The question here is at which pressure the volume per atom of ZrHf3O8 (Pmm2) reaches 10.77 Å³, within 0.02 Å³. I answered it with PBEsol calculations in the unnamed plane-wave code. Only a fixed set of settings could be run, namely 0, 2, 4 and 6 GPa.

My first calculation was made at 0 GPa and gave 10.99 Å³.

It is known that pressure lowers the volume per atom. Because the current value was too high, this pointed to 4 GPa as the next setting, and the run there gave 10.77 Å³.

This falls within the tolerance, and the search was complete.